The question was at which pressure the change in volume per atom of LiHgB2C2 (P-3m1) reached −2.5 %, within 0.3 %. I answered it with calculations using r2SCAN+D3(BJ)-ATM in the unnamed plane-wave code. The set of settings open to calculation was 2, 4, 6 and 8 GPa, and nothing else.

Starting at 8 GPa, I got −7.9 %. The result from the first run, made at an end setting, was too low. Because no setting existed past that end, the search could only continue in one direction, and 6 GPa gave −6.3 %. A straight line through the last two runs reached the target at about 1.3 GPa. The nearest available setting was 2 GPa, which gave −2.6 %. With that run inside the tolerance, the search was complete after three runs.